**Which of the crystals that contain zirconium has the wanted entropy at 298 K**

The task is to find which of 11 crystals that contain zirconium has an entropy at 298 K of 22 J/(K·mol of atoms), to within 1 J/(K·mol of atoms). We work through the candidates one by one. The calculations use PET-OMAD-S in UPET. The table below lists the mean nearest-neighbour distance of each candidate. These values come from earlier calculations.

| candidate | mean nearest-neighbour distance (Å) |
|---|---|
| ZrB (rock salt) | 2.43 |
| ZrB2 (P6/mmm) | 2.06 |
| ZrNiSi (Pnma) | 2.46 |
| ZrCo2Si2 (I4/mmm) | 2.35 |
| ZrHf2B6 (R-3m) | 2.04 |
| ZrSO (P2_13) | 2.24 |
| ZrTaN2 (P-3m1) | 2.23 |
| ScZrNi4Si4 (Cmmm) | 2.38 |
| ZrTi3O8 (C222) | 1.94 |
| ZrRu (CsCl type) | 2.80 |
| ZrSi (Cmcm) | 2.59 |

I used a trend from earlier results for crystals that contain zirconium. In these, a larger mean nearest-neighbour distance mostly comes with a higher entropy at 298 K.

The search begins with ScZrNi4Si4. Its entropy at 298 K is 25 J/(K·mol of atoms).

The result is above the target. The next candidate should have a smaller mean nearest-neighbour distance. We choose ZrSO, at 2.24 Å. It gives 22 J/(K·mol of atoms).

This result is within the tolerance, so the search is over. This is the crystal we wanted.